The question is at what biaxial strain in the (010) plane the band gap of Si2GeSnO8 (Pm) equals 1.80 eV, give or take 0.02 eV. Each run is a PBE calculation in GPAW 26.7.0. The choice is limited to -2, -1, 0, +1 and +2 %. Settings in between can't be run.

At 0 %, the result is 2.02 eV.

The value is above the target. To see which way the setting acts, we try +1 % and get 1.90 eV.

Going by a straight line through the last two results, the target should be near +1.8 %. At +2 %, the nearest setting, we get 1.81 eV.

The search ends at +2 %, where 1.81 eV is close enough to 1.80 eV.